Which of these 15 single layers that contain sulfur has an ionisation energy of 6.84 eV, within 0.05 eV? We calculate the ionisation energy one candidate at a time with HSE03 in VASP 6.6.1. All geometries come from an earlier relaxation with PBEsol. Here is the band gap of every candidate, as found in earlier calculations.

```
candidate    band gap (eV)
CrPS4                  1.9
ZrTi3Se4S4             0.2
PtS2                   2.4
ZrPtSn2S8              1.7
Sn3Se3S2O              1.8
Hf2Se3S                1.0
Sn3Se4S2               1.6
MoS2                   2.1
Sb2S3                  1.8
Zr2Hf4Se7S5            1.2
Zr2TeSeS2              0.6
GeSnSb4S8              0.7
HfS3                   1.7
GeSnSe3S               0.7
WS2                    2.3
```

For single layers that contain sulfur, past results suggest that a higher ionisation energy usually comes with a larger band gap. We pick candidates with that in mind.

Our first calculation, for MoS2, gives 6.20 eV.

Too low. Going to a larger band gap, we tried PtS2 (2.4 eV) and got 6.83 eV.

That matches the target of 6.84 eV, so this crystal is our answer and the search is done.